## Which biaxial strain in the (10-10) plane brings the maximum zone-centre phonon frequency without LO shift of Ba2LaTaO6 (R-3) to its target value

For Ba2LaTaO6 (R-3) we set out to find the biaxial strain in the (10-10) plane at which its maximum zone-centre phonon frequency without LO shift reaches 755.58 cm⁻¹, within 1.00 cm⁻¹, by calculation with PBEsol in the unnamed code. Only the settings -2.4, -1.2, 0, +1.2 and +2.4 % were available for runs, and no values between them have been computed.

A first run at −1.2 % yielded 777.73 cm⁻¹. The result lay too high. To learn which way to move, we ran a second calculation at 0 %, giving 772.77 cm⁻¹. The last step went in the right direction but not far enough, so we continued further to +2.4 %, which gave 755.75 cm⁻¹. The result matches the target of 755.58 cm⁻¹ within the tolerance, and with three runs made the search was finished.